# Finding the pressure that gives Pb4SeS3 (R-3m) a target density

We looked for the pressure that brings the density of Pb4SeS3 (R-3m) to 7.786 g/cm³ (tolerance 0.040 g/cm³), calculating with PW91 in SIESTA. We can carry out calculations at 0, 1.5, 3 and 6 GPa, and at no other settings.

A first calculation at 0 GPa yields 7.427 g/cm³. Because pressure raises the density, a result that is too low calls for a move towards 1.5 GPa. That run gives 7.624 g/cm³. The last two points, joined by a straight line, meet the target at about 2.7 GPa. We used 3 GPa, the nearest setting, which gives 7.801 g/cm³. Close enough to 7.786 g/cm³, so the search is complete.